### Screening of crystals of space group Cm for a target minimum direct gap

I wanted to find out which of 13 crystals of space group Cm had a minimum direct gap of 0.4 eV, within 0.1 eV. The candidates were calculated one at a time with PBE+D3 in CP2K.

For each candidate, the volume per atom was known from earlier calculations. The values were as follows.

\begin{tabular}{lr}
\hline
candidate & volume per atom (Å³) \\
\hline
Zn3CdHg2Se6 & 25.84 \\
MgZn3Te4 & 30.03 \\
Sn4SeS7 & 23.77 \\
AlGa2InS6 & 20.30 \\
MgZn3O4 & 12.28 \\
AlGa2SbAs2 & 25.36 \\
BiSbSe3 & 28.44 \\
AlGa3O6 & 10.51 \\
InBi2SbS6 & 25.00 \\
Al2GaBAs4 & 21.15 \\
AlGa3AsP3 & 21.26 \\
Zn2Cd2Te3S & 29.18 \\
Cd4B3SbO10 & 12.64 \\
\hline
\end{tabular}

Earlier results for crystals of space group Cm showed that those with a larger volume per atom mostly had a smaller minimum direct gap, and this was used to guide the choice of candidates.

First, Cd4B3SbO10 was calculated, giving a minimum direct gap of 2.7 eV.

The value was too high. The next candidate therefore had a larger volume per atom: Zn2Cd2Te3S, with 29.18 Å³, which gave 0.4 eV.

Zn2Cd2Te3S met the target with 0.4 eV, after two runs.